At which biaxial strain in the (0001) plane does Cu2SeS (P3m1) have a mean nearest-neighbour distance of 2.275 Å? A deviation of up to 0.001 Å is accepted. The search uses LDA calculations run in SIESTA. Calculations can be performed at -1, 0, +1 and +2 % and at no other setting.

The search starts at 0 %. The result is 2.259 Å. The last result was too low. It follows from physics that stretching a crystal usually moves its atoms apart. The search accordingly proceeds to +1 %. The run gives 2.268 Å.

By a straight line through the last two points, the target lies near +1.8 %. +2 % is the nearest setting available. It yields 2.275 Å. The tolerance is met. The search concludes with three runs in total.